For Zn3CdSeS3 (Pm), we look for the biaxial strain in the (001) plane that gives a mean nearest-neighbour distance of 2.3608 Å (within 0.0005 Å). Calculations with PBEsol in Quantum ESPRESSO will tell us. The available settings are 0, +0.5, +1 and +1.5 %. No values in between can be computed here.

Run one, at 0 %, gives 2.3534 Å. Physics tells us that stretching a crystal usually moves its atoms apart. The value is too low, so we step to +0.5 %. The result is 2.3572 Å. From a straight line through the last two results, we expect the target near +0.97 %. The nearest setting on offer is +1 %. There we get 2.3608 Å. That meets the tolerance. No further runs are needed.